### Surface energy of Co2Ni2Pt (R3m) as a function of thickness of a film with (11-20) faces

This section finds the thickness of a film with (11-20) faces giving Co2Ni2Pt (R3m) a surface energy of 2.296 J/m², within 0.004 J/m², using EAM calculations in LAMMPS. The data set contains runs at 3.9, 5.1, 6.4 and 7.7 Å and at no other settings.

Starting value: 2.315 J/m² at 5.1 Å. Since the result exceeds the target and one run cannot show the trend, 7.7 Å is tried next. Result: 2.299 J/m². This value meets the target within the tolerance, and the search is finished after two runs.